## Finding the pressure that gives AlGa2BN4 (P3m1) a chosen volume per atom

In this example we want to find the pressure at which the volume per atom of AlGa2BN4 (P3m1) comes to 9.863 Å³, within 0.020 Å³. We answer this with calculations using MACE-MPA-0 in MACE. Only 0, 2, 4, 6 and 8 GPa are available as settings for the runs, and any answer must be chosen from among them.

At 0 GPa, the starting point of the search, the result is 9.971 Å³. With a value that is too high, we can use what physics tells us to pick the next setting. In this case pressure lowers the volume per atom, which points toward 2 GPa, and that setting gives 9.872 Å³. That result is close enough to the target, 9.863 Å³, and the search ends after two runs.